# Finding a chosen formation energy among crystals with the spinel structure that contain sulfur

Here we look for a crystal among 10 crystals with the spinel structure that contain sulfur with a formation energy of -0.5281 eV/atom, within 0.0500 eV/atom, calculating the formation energy with MACE-MPA-0 in MACE candidate by candidate. The table below lists the volume per atom of each candidate, taken from earlier calculations.

\begin{tabular}{lr}
\hline
candidate & volume per atom (Å³) \\
\hline
ZnAl2S4 & 18.39 \\
La2CdS4 & 29.26 \\
In2CdS4 & 23.68 \\
FeCo2S4 & 14.32 \\
LiTi2S4 & 19.07 \\
Sc2CdS4 & 22.83 \\
ZnIn2S4 & 22.01 \\
Y2CdS4 & 26.00 \\
Cr2HgS4 & 19.82 \\
Fe2HgS4 & 17.73 \\
\hline
\end{tabular}

Earlier results for crystals with the spinel structure that contain sulfur show that those with a larger volume per atom mostly have a lower formation energy, which helps guide the choice. A first calculation for In2CdS4 yields a formation energy of -0.6096 eV/atom. That is below the target. Next comes Sc2CdS4, with a smaller volume per atom of 22.83 Å³, and it gives -1.5672 eV/atom. Sc2CdS4 breaks the rule of thumb, moving away from the target. So the volume per atom is only a rough guide, and the search goes on from here. To bring the value up, a crystal with a smaller volume per atom is needed. FeCo2S4, with a volume per atom of 14.32 Å³, gives -0.4303 eV/atom. Since the result is above the target, a crystal with a larger volume per atom comes next. Fe2HgS4, at 17.73 Å³, gives -0.2631 eV/atom. With Fe2HgS4, the result went the wrong way. The volume per atom alone does not decide the outcome, and the search carries on. To bring the value down, a crystal with a larger volume per atom is needed. Cr2HgS4, with a volume per atom of 19.82 Å³, gives -0.5616 eV/atom. That is close enough to -0.5281 eV/atom, which makes this the crystal the search was after.